Exercise: at which strain along [110] under uniaxial stress does the maximum atomic spin moment of FeCu2WSb2 (P4mm) reach 2.113 μB, within 0.008 μB? We answer this with calculations using PBE in SIESTA 5.4.2. Structure relaxation was done earlier, with PBEsol. A calculation is possible at 0, +1.5, +3 and +4.5 %, but at no other setting.

Start with 0 %. The calculation returns 1.956 μB. Since the first run sits at the end of the range and gives a value that is too low, only one direction is open. We try +3 %. This gives 2.064 μB. By a linear estimate, the target is reached at about +4.4 %. We take +4.5 %, the nearest setting. The run gives 2.112 μB. That is within the tolerance, and no further run is needed.